**Tuning the mean nearest-neighbour distance of MoGe2 (Pnma) by thickness of a film with (001) faces**

This search looks for the thickness of a film with (001) faces that gives MoGe2 (Pnma) a mean nearest-neighbour distance of 2.583 Å, with a tolerance of 0.001 Å. All runs use PET-MAD-S 1.6 in UPET. The available settings are limited to 4.3, 8.5, 12.8 and 17.1 Å.

At 12.8 Å, the first result is 2.581 Å. With the result too low and only one run so far, a second is made at 8.5 Å: 2.573 Å. The direction was wrong. On the other side, at 17.1 Å, the result is 2.583 Å. This is within the tolerance. The search ends after three runs.